Picking from crystals that contain sodium the crystal closest to a target formation energy

Which of these 8 crystals that contain sodium has a formation energy of -1.015 eV/atom, within 0.050 eV/atom? We find out by calculating one candidate after another with PBEsol in SIESTA 5.4.2.

For every candidate, the mean nearest-neighbour distance is available from earlier calculations. They are listed below.

| candidate | structure | mean nearest-neighbour distance (Å) |
|---|---|---|
| NaIO3 | P2_13 | 1.997 |
| NaSiSn | P4/nmm | 2.859 |
| Na2HfCoO4 | C2/m | 2.156 |
| Na2LiAs3S6 | P2/m | 2.533 |
| Na2CoSnO4 | C2/m | 2.175 |
| Na2MgPb | P6_3/mmc | 3.135 |
| NaNbS3 | R3c | 2.400 |
| Na2LiTlTe3 | P4/mmm | 3.034 |

The choice is guided by earlier results for crystals that contain sodium, in which a larger mean nearest-neighbour distance mostly meant a higher formation energy.

We start with Na2CoSnO4, which gives -1.513 eV/atom.

Below target. Next is NaNbS3, with a larger mean nearest-neighbour distance of 2.400 Å. Result: -1.028 eV/atom.

NaNbS3 gives -1.028 eV/atom, which meets the target of -1.015 eV/atom. That took two runs.